In this exercise we look among 12 crystals of space group Pm that contain sulfur for one with a formation energy of -0.342 eV/atom, within 0.020 eV/atom. The formation energy is calculated for one candidate at a time with PBE in GPAW 26.7.0.

Below you find the mean atomic mass of each candidate, taken as known before the search starts.

| candidate | mean atomic mass (u) |
|---|---|
| TaBiS5 | 78.60 |
| Zn2Cd2SeS3 | 66.34 |
| Zn2Hg2TeSeS2 | 100.33 |
| ZnSn5Se5S | 90.49 |
| ZnCu3Se3S | 65.62 |
| Nb2FeCoS2 | 60.79 |
| Hg2Pb2Se3S | 135.57 |
| HfMoS5 | 62.11 |
| Li2Sb2SeS3 | 54.07 |
| SnPbTeS | 121.39 |
| Zn8Te3Se3S2 | 75.43 |
| KNaH2S2 | 21.37 |

For crystals of space group Pm that contain sulfur, earlier results suggest that a higher mean atomic mass mostly goes with a higher formation energy. This trend helps us decide which candidate to try next. Our first choice is Nb2FeCoS2. Its formation energy is -0.421 eV/atom. The result lies below the target. Following the rule of thumb, we pick a crystal whose mean atomic mass is higher, namely Zn8Te3Se3S2 (75.43 u), and obtain -0.603 eV/atom. Contrary to the rule of thumb, Zn8Te3Se3S2 takes us further from the target. Clearly the mean atomic mass does not decide everything, and the search goes on. Because the value is below the target, we look for a higher mean atomic mass and take SnPbTeS (121.39 u). Its result is -0.356 eV/atom. That makes this crystal the one sought, and no further candidates need to be checked.